### Finding a target volume per atom among crystals of space group P2_1/m

I looked for a crystal with a volume per atom of 10.9 Å³, within 0.3 Å³, among 8 crystals of space group P2_1/m, working through them one at a time with PET-OMAD-S in UPET. The mean atomic mass was known beforehand for all candidates, and I have listed it in the table below.

| candidate | mean atomic mass (u) |
|---|---|
| Pt2SiGe | 123 |
| SnPbTeSe | 133 |
| Ni2SiGe | 55 |
| Nb2Se3 | 85 |
| NiPdSi2 | 55 |
| ScGaInN3 | 45 |
| AlAu | 112 |
| Pd2SiGe | 78 |

Since earlier results for crystals of space group P2_1/m show that a higher mean atomic mass mostly comes with a larger volume per atom, I let this guide the choice. The first candidate was NiPdSi2, with a volume per atom of 13.2 Å³. This was too high, which called for a lower mean atomic mass. I chose ScGaInN3 at 45 u, and the result was 11.1 Å³. That matches 10.9 Å³, so this crystal is the one the search was after.